### Screening crystals of space group P4/mmm that contain oxygen by Debye temperature

Among 14 crystals of space group P4/mmm that contain oxygen, we want one with a Debye temperature of 688.7 K, give or take 8.0 K. The calculations use rigid-ion Morse in LAMMPS and treat one candidate per run. For every candidate, the mean atomic mass is known beforehand and given below.

| candidate | mean atomic mass (u) |
|---|---|
| Ba2ZrGeO6 | 53.5 |
| Ca2ZrTiO6 | 31.5 |
| SrCaTi2O6 | 31.9 |
| Ba2CaSn3O9 | 54.3 |
| Ba2SrZr3O9 | 52.0 |
| Sr3Zr2SnO9 | 47.2 |
| Mg3ZnO4 | 25.3 |
| Mg2ZrTiO6 | 28.4 |
| SrCaZr2O6 | 40.6 |
| Sr3ZrTi2O9 | 39.6 |
| SrZnO2 | 46.2 |
| Ba2GeSnO6 | 56.2 |
| CaZr2ZnO6 | 38.4 |
| SrZrAl2O6 | 32.9 |

The search is guided by a trend seen in earlier results for crystals of space group P4/mmm that contain oxygen. Those with a higher mean atomic mass mostly have a lower Debye temperature.

The first candidate is Ba2SrZr3O9, and its Debye temperature comes out as 563.9 K. Too low, so we choose a lower mean atomic mass. The next candidate is CaZr2ZnO6 (38.4 u), which gives 630.1 K. Drawing a straight line through the last two results, we expect the target near a mean atomic mass of 26.4 u. The closest remaining candidate is Mg3ZnO4 at 25.3 u, which gives 754.0 K. Fitting a straight line to the last two results places the target at a mean atomic mass of about 32.2 u. SrCaTi2O6, at 31.9 u, is the closest of those left, and its result is 682.7 K. That settles it after four runs: this crystal is the one we were looking for.